**Elastic constant C11 across crystals that contain indium: a search for a target value**

We search among 15 crystals that contain indium for one with an elastic constant C11 of 192 GPa within 9 GPa, computing one candidate at a time with MACE-MPA-0+D3(BJ) in MACE 0.3.16. Earlier calculations give the formation energy for every candidate, as the following table shows.

\begin{tabular}{lr}
\hline
candidate & formation energy (eV/atom) \\
\hline
ScGaIn2O6 (R3) & -2.3251 \\
Sc2GaInO6 (R-3) & -2.7304 \\
GaIn3Se4 (P3m1) & -0.5154 \\
In2TeSe (P6\_3mc) & -0.3712 \\
AlInS3 (R32) & -0.8823 \\
InSe (P-6m2) & -0.5046 \\
In5SbAs2P2 (R3m) & -0.1277 \\
Al2GaInSe6 (P-6m2) & -0.4255 \\
ScInO3 (R32) & -2.7620 \\
Y2GaInS6 (P-6m2) & -1.3706 \\
In2SeS (P3m1) & -0.5494 \\
RbInH4 (I-4m2) & -0.1018 \\
LaIn2SbO6 (P-3m1) & -2.1032 \\
MgZnIn4O8 (F-43m) & -1.9110 \\
Al2Ga2InSb5 (R3m) & -0.0766 \\
\hline
\end{tabular}

Among crystals that contain indium, a higher formation energy has mostly gone together with a lower elastic constant C11 in earlier results, and the search makes use of this.

We begin with In2TeSe and find 50 GPa. To raise the result, we pick MgZnIn4O8, whose formation energy is lower at -1.9110 eV/atom. The calculation gives 190 GPa. This crystal matches the target of 192 GPa, and the search stops after two runs.